An ionisation energy of 4.178 eV, within 0.005 eV, was sought for SrMg2As2 (P-3m1) by varying the thickness of a film with (10-11) faces. All runs were performed with HSE06 in the unnamed plane-wave code. Runs are restricted to the settings 6.8, 10.1, 13.5 and 16.9 Å.

Initially, a value of 4.240 eV was obtained at 6.8 Å.
Since the first run, at the outermost setting, gave too high a value, only one direction was left open. Accordingly, 10.1 Å was examined next, and 4.177 eV was obtained.
The target of 4.178 eV was thus met within the tolerance, and no further runs were made.